## Mean nearest-neighbour distance of SmAsSe (P4/nmm) as a function of biaxial strain in the (001) plane

The target is a mean nearest-neighbour distance of 2.838 Å for SmAsSe (P4/nmm), within 0.005 Å. To find the biaxial strain in the (001) plane that gives it, runs with PBEsol in VASP were made. Only the following settings are available for the runs: -3.6, -2.4, -1.2 and 0 %.

With the first setting, 0 %, the value is 2.853 Å. Because stretching a crystal usually moves its atoms apart, a value that is too high calls for a move toward -1.2 %. The run there gives 2.828 Å. No setting reaches the target. The results for the neighbouring settings -1.2 % and 0 % lie on either side of 2.838 Å, but neither is within the tolerance. Closest is -1.2 %, at 2.828 Å. A straight line between the two results crosses 2.838 Å at about -0.7 %.